At which pressure does the maximum zone-centre phonon frequency without LO shift of GeC (P6_3/mmc) reach 885.96 cm⁻¹, within 0.60 cm⁻¹? We answer this with LDA calculations in CP2K 2026.2. Only a fixed set of settings can be used. These are 0, 0.5, 1, 1.5 and 2 GPa.

We begin with 0 GPa and obtain 876.20 cm⁻¹. We started at an extreme setting. The value there is too low. This leaves settings on one side only. Next comes 0.5 GPa, with a result of 879.51 cm⁻¹. Fit a straight line to the last two points. It predicts the target at about 1.47 GPa. So we try 1.5 GPa, which gives 885.66 cm⁻¹. This is close enough to 885.96 cm⁻¹. The search ends after three runs.